### A target formation energy among crystals of space group C222

Calculations with PBEsol in VASP are run on one candidate at a time to find which of 11 crystals of space group C222 has a formation energy of -0.482 eV/atom, within 0.070 eV/atom. For every candidate, the mean atomic mass is known in advance and is listed in the following table.

```
candidate      mean atomic mass (u)
In8CdPd                      113.74
Ti2SiGe                       49.11
In8CdPt                      122.60
TiSn2O6                       42.36
In3As2P                       87.55
HfTi2TaSi4Ge4                 71.50
In8CdNi                      108.97
CoNiSn8                      106.73
Y2TaNbO8                      48.30
Al4Pt2W3                     116.62
HfTi3Si8                      45.56
```

Among crystals of space group C222, earlier results indicate that a higher mean atomic mass mostly goes with a higher formation energy, so the search was steered by the mean atomic mass of each candidate.

Calculating Al4Pt2W3 first yields a formation energy of -0.088 eV/atom. That result is too high, so the next candidate is a crystal with a lower mean atomic mass: CoNiSn8, whose mean atomic mass is 106.73 u. It gives -0.141 eV/atom. The last two results, joined by a straight line, point to a mean atomic mass of about 43.10 u. Since TiSn2O6 comes nearest among those left, with 42.36 u, it is calculated next and gives -1.891 eV/atom. A straight line through the last two results puts the target at a mean atomic mass of about 94.19 u. Of the candidates left, In3As2P comes closest, with 87.55 u, and gives -0.194 eV/atom. According to a linear estimate based on the last two results, a mean atomic mass of about 79.88 u should meet the target. Of the remaining candidates, HfTi2TaSi4Ge4 lies closest at 71.50 u, and the calculation returns -0.529 eV/atom. With this the search ended, since this crystal meets the target of -0.482 eV/atom, after five runs in total.